**Choosing the biaxial strain in the (001) plane for Al2AsP (P-4m2) to reach a set mean nearest-neighbour distance**

The question here is at which biaxial strain in the (001) plane the mean nearest-neighbour distance of Al2AsP (P-4m2) reaches 2.3824 Å, within 0.0020 Å. We answer it with PET-MAD-S 1.6 calculations in UPET 0.3.1. The available settings for this search are -2.4, -1.2, 0, +1.2 and +2.4 %, so the answer has to be taken from these alone.

The initial setting is 0 %, and it gives 2.4040 Å. With the value too high, the choice of the next setting follows from the fact that stretching a crystal usually moves its atoms apart. Accordingly, -2.4 % is tried next, and it yields 2.3837 Å. After two runs, the setting -2.4 % gives 2.3837 Å and satisfies the target.